### Determination of the biaxial strain in the (001) plane at which Nb2MoO8 (Cmm2) attains a specified mean nearest-neighbour distance

This record addresses the following question: at which biaxial strain in the (001) plane does the mean nearest-neighbour distance of Nb2MoO8 (Cmm2) reach 1.829 Å, within 0.002 Å? The answer is determined by calculations with HSE06 in VASP 6.6.1. Calculations are available only at the following settings: 0, +1, +2 and +3 %.

A first calculation at +3 % gives 1.853 Å. As stretching a crystal usually moves its atoms apart, and the value obtained so far was too high, the search continued with +2 %. The result was 1.844 Å. From the last two points, a linear estimate puts the target at roughly +0.3 %. The nearest setting is 0 %, where the result is 1.826 Å. As 0 % and +2 % give values on either side of the target, the next run is at +1 %, with a result of 1.835 Å. For this entry no available setting is accepted. The target, 1.829 Å, falls between the results at 0 % and +1 %, two neighbouring settings, and neither is within the tolerance. The closest value, 1.826 Å, comes from 0 %. On a straight line between the two results the target corresponds to about +0.3 %.